In this example we want to find the biaxial strain in the (100) plane at which the density of Ni3Cu2AgSn2 (Cmmm) comes to 9.420 g/cm³, within 0.010 g/cm³. We answer this with calculations using PET-OMat-S in UPET. Only -0.8, 0, +0.8 and +1.6 % are available as settings for the runs, and any answer must be chosen from among them.

A first run at 0 % gives us 9.386 g/cm³. Because the current value is too low, we need to push it the other way. Here a basic physical fact helps: stretching a crystal usually lowers its density. Following it, we choose −0.8 % and obtain 9.438 g/cm³. The target 9.420 g/cm³ lies between the results for −0.8 % and 0 %, which are neighbouring settings, yet neither result falls within the tolerance. The closer of the two is −0.8 %, with 9.438 g/cm³. A straight line between the two results would reach the target at about −0.52 %.